### Which of the films that contain aluminium has the wanted surface energy

Which of 13 films that contain aluminium has a surface energy of 2.4 J/m², within 0.1 J/m²? The surface energy is calculated with PET-OMat-S+D3(BJ) in UPET 0.3.1, one candidate at a time.

The mean nearest-neighbour distance of every candidate is known from previous calculations. Here they are.

\begin{tabular}{lrrr}
\hline
candidate & crystal structure & film & mean nearest-neighbour distance (Å) \\
\hline
Al2GaAsP2(11-20) & P3m1 & 5.9 Å & 2.3597 \\
Al4GaSb4As(010) & Cm & 6.5 Å & 2.5836 \\
GaAlAs2(11-20) & P3m1 & 4.0 Å & 2.4185 \\
Al2SbAs(11-20) & R3m & 8.5 Å & 2.5017 \\
Li3Al2GaO6(010) & C2/m & 8.5 Å & 1.8907 \\
Al2InSb2As(010) & Cm & 6.6 Å & 2.5612 \\
Al5As2P3(11-20) & R3m & 5.9 Å & 2.3690 \\
AlInSe3(10-10) & R32 & 7.8 Å & 2.4554 \\
GaAlSb2(11-20) & R3m & 4.4 Å & 2.6332 \\
AlGa4As5(100) & I-4 & 9.0 Å & 2.5040 \\
ScAl2InN4(11-20) & P3m1 & 8.3 Å & 1.9376 \\
Al2GaAs3(010) & Imm2 & 6.0 Å & 2.4512 \\
GaAlN2(010) & Cm & 7.9 Å & 1.8655 \\
\hline
\end{tabular}

Past calculations on films that contain aluminium point to a trend. A larger mean nearest-neighbour distance mostly comes with a lower surface energy. This guides the choice of candidates.

1. We start with Al4GaSb4As(010). The calculation gives 0.8 J/m².
2. The result is too low. The next pick is ScAl2InN4(11-20), with a smaller mean nearest-neighbour distance of 1.9376 Å. It returns 1.8 J/m².
3. This is below the target. A candidate with a smaller mean nearest-neighbour distance should help, and GaAlN2(010) has one, at 1.8655 Å. Its result is 2.4 J/m².

This crystal is the one the search was looking for.